Which biaxial strain in the (10-10) plane brings the volume per atom of Mg2TiSiO6 (R3) to 10.022 Å³? We accept anything within 0.020 Å³. To find out, we run rigid-ion Morse in LAMMPS 22 Jul 2025. Nothing between the listed points is computed. The available settings are -1.6, -0.8, 0, +0.8 and +1.6 %.

At 0 %, the first run gives 9.904 Å³.

Right now we are too low. From physics, stretching a crystal usually gives it more volume. So the next run should use +1.6 %. That run gives 10.118 Å³.

Draw a straight line through the last two runs. It hits the target at about +0.88 %. The nearest setting we can use is +0.8 %, and it gives 10.009 Å³.

So +0.8 % is our answer. Its value of 10.009 Å³ lies within the tolerance. That took three runs.